The question is which of 11 crystals of space group Cm has a band gap within 0.10 eV of 3.02 eV. Calculations with rVV10 in VASP are made for one candidate after another. Structural relaxation preceded these calculations and was done with PBE.

The mean atomic mass of each candidate is already known and listed below.

| candidate | mean atomic mass (u) |
|---|---|
| Sc2AlGaIn2N6 | 41.7 |
| ZrTi3O8 | 30.2 |
| Al3InO6 | 29.2 |
| ZnCdGe2O4 | 48.4 |
| SiGe3 | 61.5 |
| Mg2ZnCdO4 | 36.3 |
| AlGa3O6 | 33.2 |
| Ge2Sb2Te5 | 114.1 |
| Ge2Sb2S5 | 61.0 |
| ScAl2GaIn2N6 | 40.2 |
| Ti7NiSi8 | 38.7 |

The choice of candidates rests on earlier results for crystals of space group Cm. In these, the band gap is mostly smaller where the mean atomic mass is higher.

AlGa3O6 is calculated first. The result is 2.30 eV.

Being below the target, this calls for a candidate with a lower mean atomic mass. Al3InO6, at 29.2 u, gives 2.99 eV.

The target was 3.02 eV, and this result lies within the tolerance. This crystal is therefore the one that was sought.